This section finds the pressure at which TaAs (I4_1md) has a volume per atom of 16.0 Å³, within 0.1 Å³. The runs use LDA in ABINIT. Values can be obtained at 0, 4, 8 and 12 GPa, but not in between.

The search starts at 0 GPa. This gives 16.6 Å³. The next run uses 4 GPa and gives 16.3 Å³. This choice follows from the last result, which was too high, and from the fact that pressure lowers the volume per atom. A straight line through the last two points crosses the target at about 8.0 GPa. The run at 8 GPa, the nearest setting, gives 16.0 Å³. This lies close enough to the target of 16.0 Å³. The search stops after three runs.